Among 15 crystals that contain nickel, we looked for a mean nearest-neighbour distance of 2.77 Å, within 0.03 Å. The mean nearest-neighbour distance was computed with PBE in VASP for one candidate at a time. The mean atomic mass of each candidate is known and given in the table.

\begin{tabular}{lrr}
\hline
candidate & structure & mean atomic mass (u) \\
\hline
Ni4CuAgSn2 & R-3m & 80 \\
Ni3Ru & R-3m & 69 \\
FeNi3 & Pmmn & 58 \\
FeCo2Ni2Ru & Pc & 65 \\
Li2Zn4NiPt & R-3m & 66 \\
La2Al4Ni3Ag3 & Amm2 & 74 \\
Fe2Ni9Pt & P4/mmm & 70 \\
NiS & zinc blende & 45 \\
Ti3Co2NiSi3 & Amm2 & 45 \\
In2NiCu & P4/mmm & 88 \\
Ni2NCl & P4\_2 & 42 \\
AlFeNi6 & P4/mmm & 54 \\
Ni4HCl & P2/m & 45 \\
CoNi2RuSi8 & P2/m & 42 \\
YAlNi4 & P-6m2 & 58 \\
\hline
\end{tabular}

The choice of candidates followed a trend from earlier results for crystals that contain nickel. In these, the mean atomic mass and the mean nearest-neighbour distance mostly rise together.

Ni2NCl was calculated first. It gives 1.91 Å. The result falls short of the target. Ni4CuAgSn2, with its higher mean atomic mass of 80 u, gives 2.57 Å. The value is too low. The next candidate, In2NiCu, has a higher mean atomic mass of 88 u and gives 2.76 Å. This crystal meets the target of 2.77 Å, and the search ends.